A screen of crystals of two elements for a chosen Drude plasma energy

The task is to find, among 10 crystals of two elements, a crystal with a Drude plasma energy of 3.106 eV, within 0.200 eV. Each candidate is calculated in turn with LDA in VASP. Here is the Fermi velocity of each candidate, as found in earlier calculations.

```
candidate	structure	mean Fermi velocity (×10⁵ m/s)
NbP	WC type	3.28
LaZn	CsCl type	4.54
TaB2	P6/mmm	9.07
TiW	Cmmm	4.34
NiMo	P4/mmm	3.93
LiAg	CsCl type	10.13
CoSi2	fluorite	7.69
ZnPt	P4/mmm	11.79
ScS	rock salt	7.65
TiH2	fluorite	1.96
```

In earlier results for crystals of two elements, Fermi velocity and Drude plasma energy mostly rise together: a higher Fermi velocity tends to mean a higher Drude plasma energy. The search begins with TiW, which gives 7.292 eV. That is too high, so the next candidate should have a lower Fermi velocity: TiH2, with 1.96 ×10⁵ m/s. It gives 3.014 eV. That matches the target of 3.106 eV, so this is the crystal we were looking for, found after two runs.